# InS (single layer) and strain along the line at right angles to a shortest lattice vector under uniaxial stress: a step-by-step search for a wanted electron affinity

In this example we want to find the strain along the line at right angles to a shortest lattice vector under uniaxial stress at which the electron affinity of InS (single layer) comes to 4.241 eV, within 0.007 eV. We answer this with calculations using HSE06 in VASP. It is important to know that the atomic positions and cell shapes came from an earlier relaxation with PBE. Only -1.6, -0.8, 0, +0.8 and +1.6 % are available as settings for the runs, and any answer must be chosen from among them.

Our first calculation, at +0.8 %, yields 4.331 eV. So far the result is too high. With only one point we do not know which way the setting should move, so a second run at 0 % follows, giving 4.297 eV. A straight line through the last two runs reaches the target at about -1.32 %. The nearest setting available is -1.6 %, and it gives 4.237 eV. This is close enough to 4.241 eV to count as a match, so no further runs are needed. In total we made three runs.